The task is to find the biaxial strain in its plane at which Sc2TeSe2 (single layer) has a mean nearest-neighbour distance of 2.760 Å, within 0.001 Å, using PBE in VASP. Calculations are available only at the following settings: -1.5, -0.75, 0, +0.75 and +1.5 %.

The run at 0 % comes first and gives 2.754 Å.
Because stretching a crystal usually moves its atoms apart and the value so far is too low, +0.75 % is the setting to try next. It gives 2.760 Å.
This is within the tolerance, which ends the search after two runs.